Among 13 sheets that contain sulfur, the search looks for an electron affinity of 4.768 eV, within 0.060 eV. Each candidate receives its own calculation with LDA in CP2K. The calculations use crystal structures relaxed beforehand with another method, PBE+D3(BJ).

Each candidate already has a calculated band gap from earlier work, listed here:

| candidate | form | band gap (eV) |
|---|---|---|
| In3TeSeS | 2 layers | 0.83 |
| InS | 5 layers | 1.18 |
| GaS | single layer | 2.18 |
| SiSn3S8 | single layer | 1.06 |
| AgSO3F | single layer | 2.13 |
| Ga2In2TeS3 | single layer | 1.00 |
| Sb4Te3S3 | single layer | 0.54 |
| Sc2Sb2Te3S3 | single layer | 0.87 |
| Mo2SeS3 | 2 layers | 1.15 |
| ZrSn2S6 | single layer | 0.76 |
| MoS2 | single layer | 1.81 |
| Ga3SeS2 | single layer | 1.97 |
| ZnGa2S4 | single layer | 0.94 |

For sheets that contain sulfur, earlier results link a larger band gap to a smaller electron affinity in most cases. The choice of the next candidate follows this trend. Ga2In2TeS3 comes first and gives 4.587 eV. Too low. A candidate with a smaller band gap follows, namely In3TeSeS at 0.83 eV, and yields 4.773 eV. This matches the target of 4.768 eV, and the search ends after two runs.